**Step by step: choosing the strain along [001] under uniaxial stress for a wanted minimum direct gap in LiF (rock salt)**

Suppose we need the minimum direct gap of LiF (rock salt) to be 9.096 eV, to within 0.005 eV. At which strain along [001] under uniaxial stress does that happen? Calculations with PBEsol in Quantum ESPRESSO can tell us. Keep in mind that runs can only be done at the following settings: -1, -0.5, 0, +0.5 and +1 %.

As a first run, we take 0 %. This gives 9.127 eV.

This value is above the target, and one point alone does not show the direction to move. A second run at +0.5 % gives 9.095 eV.

Here the result matches the target of 9.096 eV within the tolerance, and the search ends.

An interpolation between the runs suggests that exactly 9.096 eV lies at about +0.484 %.